Among 12 crystals that contain arsenic, one is sought with a longitudinal speed of sound of 3.894 km/s, within 0.060 km/s. Since each longitudinal speed of sound must be calculated with SevenNet-l3i5+D3(BJ) in SevenNet, the candidates are taken one by one.

The following table gives the volume per atom of the candidates, as obtained in earlier calculations.

| candidate | volume per atom (Å³) |
|---|---|
| AlGa2InSbAs3 (Cm) | 25.900 |
| TaBi2AsO8 (P2/c) | 15.089 |
| GaIn5As6 (Cm) | 27.623 |
| Mg3As2 (P-3m1) | 20.538 |
| Al3In5As4P4 (Cm) | 24.753 |
| In4SbAs2P (Amm2) | 29.335 |
| InAs (zinc blende) | 28.624 |
| AlGa2As3N6 (Cm) | 13.291 |
| Ga3In2As4N (R3m) | 22.474 |
| Al2In3As3P2 (R3m) | 25.078 |
| BAs (zinc blende) | 13.589 |
| Al5Ga2InSb4As4 (P1) | 26.858 |

For crystals that contain arsenic, earlier results indicate that a larger volume per atom mostly goes with a lower longitudinal speed of sound, and the choice of candidates is guided by this.

The search opens with In4SbAs2P. Its longitudinal speed of sound is 3.734 km/s.

Too low. We move to a smaller volume per atom and take GaIn5As6, whose volume per atom is 27.623 Å³. The result is 3.947 km/s.

The result for GaIn5As6, 3.947 km/s, is close enough to the target, and the search is complete.